We want the mean nearest-neighbour distance of Hf3Cu4Ge2 (P-62m) at 2.5369 Å, within 0.0006 Å, and need the strain along [11-20] under uniaxial stress that gets us there. Method: PBE, program: CP2K. The available settings are limited to 0, +1.2, +2.4 and +3.6 %, and the answer must be sought among these.

First run at 0 %: 2.5337 Å. With the value too low and knowing that stretching a crystal usually moves its atoms apart, we step over to +1.2 %. That run gives 2.5357 Å. From a straight line through the two latest results, the target should be near +1.9 %. At +2.4 %, the closest option, the result is 2.5386 Å. So the available settings skip over the target: +1.2 % and +2.4 % are adjacent, their results straddle 2.5369 Å, and both are outside the tolerance. Closest is +1.2 % at 2.5357 Å. Linear interpolation between them suggests about +1.7 %.

To keep track, the runs just described are listed here in the order they were made.

| strain (%) | mean nearest-neighbour distance (Å) |
|---|---|
| 0 | 2.5337 |
| 1.2 | 2.5357 |
| 2.4 | 2.5386 |